## Al2SbAs (P-4m2): share of Al replaced by Ga required for a target maximum zone-centre vibration frequency

The task is to find the share of Al replaced by Ga that brings the maximum zone-centre vibration frequency of Al2SbAs (P-4m2) to 348.3 cm⁻¹, within 4.0 cm⁻¹, with PBE calculations in GPAW 26.7.0. No settings other than 0, 25, 50, 75 and 100 % were accessible to the calculations.

A first calculation at 50 % gives 334.5 cm⁻¹. This is too low, and a single run does not show which way to go, so a second run is made at 0 %. It gives 348.4 cm⁻¹. This falls within the tolerance, which concludes the search. An interpolation between the runs places exactly 348.3 cm⁻¹ at about 0.4 %.